# Screening crystals that contain sulfur for a specified longitudinal speed of sound

This record addresses the following question: which of 12 crystals that contain sulfur has a longitudinal speed of sound of 3.989 km/s, within 0.070 km/s? The longitudinal speed of sound is calculated for one candidate at a time with PET-OMat-S in UPET 0.3.1.

Earlier calculations give the following values of volume per atom for the candidates.

| candidate | structure | volume per atom (Å³) |
|---|---|---|
| Sr3Ir2S7 | C2/m | 22.1 |
| Al2GaInSe2S4 | Pm | 25.4 |
| GeSnTeS | P4/mmm | 26.9 |
| KMnP2S7 | C2 | 24.9 |
| Zn5CdSeS5 | P3m1 | 21.7 |
| Mg3Zn3Se4S2 | P-4m2 | 24.0 |
| Pt2MoSnS8 | C2/m | 22.1 |
| Hg4SeS3 | Pmm2 | 27.9 |
| In2FeS4 | spinel | 21.7 |
| Pb2SeS | R-3m | 28.5 |
| Be4CdTeS4 | R3m | 18.0 |
| Zn4Hg2SeS5 | P3m1 | 22.9 |

The search draws on a tendency seen in earlier results for crystals that contain sulfur, where those with a larger volume per atom mostly have a lower longitudinal speed of sound. Calculated first, Mg3Zn3Se4S2 has a longitudinal speed of sound of 4.696 km/s. The value is above the target. Next comes a crystal with a larger volume per atom: GeSnTeS, at 26.9 Å³. Its result is 4.031 km/s. This value lies within the tolerance, which identifies the crystal sought. The search stops after two runs.